The density of BaCaPb4 (Pnma) as a function of biaxial strain in the (010) plane

The aim is to determine at which biaxial strain in the (010) plane the density of BaCaPb4 (Pnma) reaches 8.28 g/cm³, within 0.02 g/cm³. This is addressed with calculations at the PBEsol level in the unnamed plane-wave code. Calculations are available only at 0, +1.5, +3 and +4.5 %.

A first calculation at 0 % yields 8.60 g/cm³. The value obtained so far is too high. Since stretching a crystal usually lowers its density, the next setting is +3 %, which gives 8.28 g/cm³. This result, 8.28 g/cm³ at +3 %, lies within the tolerance, and the search is concluded after two runs.